Here we search for the biaxial strain in the (001) plane that brings the volume per atom of HfIr3 (Cu3Au type) to 15.411 Å³, to within 0.030 Å³. Each trial is a calculation with PBEsol in VASP 6.6.1. Only -1.2, 0, +1.2 and +2.4 % are available as settings for the runs, and any answer must be chosen from among them.

A first run at 0 % gives us 15.069 Å³. Since the result so far is too low and since stretching a crystal usually gives it more volume, the sensible next step is +2.4 %. Running it gives 15.427 Å³. The result lies within the tolerance, which means the search is finished. Reaching 15.411 Å³ took two runs.